Target: a volume per atom of 18.49 Å³ (tolerance 0.04 Å³) for Nb3Bi (Pm-3n), adjusted through the share of Bi replaced by Sb. Method: PBEsol, VASP 6.6.1. Within this data set, the setting takes the values 0, 25, 50, 75 and 100 % only.

At 0 %, the first calculation yields 18.67 Å³. A value that is too high at the very end of the range leaves only the settings on one side to be tried, and the search accordingly moved to 25 %, where the result was 18.49 Å³. This meets the target within the tolerance, so the search terminates.